**Target volume per atom of CsRbCl2 (P4/mmm): search over the biaxial strain in the (001) plane**

This search seeks the biaxial strain in the (001) plane for which the volume per atom of CsRbCl2 (P4/mmm) equals 32.46 Å³ within 0.08 Å³. All runs are PET-MAD-S 1.6 calculations in UPET. Only the settings -1, 0, +1 and +2 % are available for calculation.

The first run, at +2 %, gives 34.12 Å³. The last result was too high. The relevant physical fact is that stretching a crystal usually gives it more volume. Accordingly, +1 % was chosen next. This run gave 33.54 Å³. From a straight line through the last two results, the target lies at about -0.9 %. The next run is at -1 % and gives 32.43 Å³. This result matches the target of 32.46 Å³ within the tolerance. The search ends here, after three runs.